This section describes a search among 11 crystals that contain magnesium for a formation energy of −2.1016 eV/atom, with a tolerance of 0.0800 eV/atom. Calculations are performed with MACE-MPA-0+D3(BJ) in MACE, one candidate at a time. The mean atomic mass of each candidate is already known and is listed in the following table.

| candidate | mean atomic mass (u) |
|---|---|
| MgGeO3 (P4mm) | 29.0 |
| LiMg2AlSe4 (I-42m) | 49.8 |
| Mg3Zn5O8 (P3m1) | 33.0 |
| Mg2Pt3O8 (R-3m) | 58.6 |
| Mg4ZnO5 (C2/m) | 24.3 |
| Mg3ZnSi4P8 (P1) | 31.2 |
| BaMg2As2 (P-3m1) | 67.2 |
| Mg2Zn4Te3Se3 (P3m1) | 77.5 |
| MgZnI4 (P2/m) | 99.5 |
| Mg2P2O7 (C2/m) | 20.2 |
| Mg3Zn2CdTe6 (P3m1) | 90.1 |

Among crystals that contain magnesium, earlier results show that the formation energy is mostly higher where the mean atomic mass is higher. The candidates are chosen with this in mind.

The first candidate is Mg2Zn4Te3Se3, for which a formation energy of −0.6637 eV/atom is obtained. The last result exceeds the target. A candidate with a lower mean atomic mass is therefore calculated: MgGeO3 (29.0 u), which yields −2.0929 eV/atom. This is within the tolerance around the target of −2.1016 eV/atom, so this crystal is the one sought. The search is ended after two runs.